Finding among films with (100) faces a crystal with a target minimum direct gap

Using PBE in VASP 6.6.1, we calculated the minimum direct gap of one candidate at a time, looking among 12 films with (100) faces for a value of 5.5 eV within 0.2 eV.

The mean nearest-neighbour distance of each candidate was already known from earlier calculations and is listed below.

| candidate | crystal structure | film | mean nearest-neighbour distance (Å) |
|---|---|---|---|
| CsCSN(100) | – | 8 Å, S at the surface | 1.81 |
| Cd5Te2S3(100) | I-4m2 | 8.8 Å | 2.61 |
| LaCuTeO(100) | P4/nmm | 8.4 Å | 2.42 |
| Pd2TeSe3(100) | P2_1 | 12.1 Å | 2.45 |
| LaLuO3(100) | Pnma | 9.0 Å | 2.19 |
| CdSnO3(100) | C2/m | 11.6 Å | 2.10 |
| Sr2TiSnO6(100) | P4/mbm | 8.5 Å | 2.05 |
| SrSnO3(100) | Pnma | 5.8 Å | 2.11 |
| ZrO2(100) | P4_2/mnm | 12.3 Å | 2.04 |
| MgF2(100) | rutile | 7.0 Å | 1.96 |
| Al3AsP2(100) | Pmn2_1 | 7.9 Å | 2.37 |
| SiO2(100) | Pna2_1 | 5.1 Å | 1.63 |

For films with (100) faces, earlier results indicated that a larger mean nearest-neighbour distance mostly went with a smaller minimum direct gap. We used this to choose among the candidates.

For the first candidate, CdSnO3(100), the calculation gave 0.9 eV. The value lay below the target, so the search moved to a smaller mean nearest-neighbour distance. For SiO2(100), with 1.63 Å, the calculation gave 5.6 eV. This crystal met the target within the tolerance, and the search ended after two runs.